Which biaxial strain in the (001) plane yields the wanted in-plane stress in SiGeO4 (I4_1md)

Which biaxial strain in the (001) plane gives SiGeO4 (I4_1md) an in-plane stress of -6.28 GPa? A deviation of up to 1.00 GPa is accepted. The in-plane stress is calculated with BEEF-vdW in VASP. Only -3, -1.5, +1.5 and +3 % are open to calculation.

We start at -3 % and get -13.56 GPa. Current value: too low. Because more stretching needs more tensile stress, we move to +1.5 %. Result: 4.89 GPa. Assuming a straight line through the last two runs, the target falls at about -1.2 %. The nearest setting, -1.5 %, gives -6.15 GPa. That is within the tolerance, so no further run is needed. Total: three runs.

Here are all the runs, in the order they were done.

| strain (%) | in-plane stress (GPa) |
|---|---|
| -3 | -13.56 |
| 1.5 | 4.89 |
| -1.5 | -6.15 |